**Control of pressure in PbS2 (fluorite) by volume per atom**

We seek the volume per atom for which the calculated pressure of PbS2 (fluorite) equals −4.3 GPa within 0.5 GPa. All runs use LDA in VASP 6.6.1. Calculations are available only at the following settings: 23.282, 25.407, 25.996, 29.103 and 31.2 Å³.

At 23.282 Å³, the starting point, the result is 1.2 GPa. Result so far: too high. Physical basis for the next step: a smaller volume means a higher pressure. Next setting: 25.996 Å³, giving −4.3 GPa. The result lies within the tolerance of the target value, and the search stops after two runs.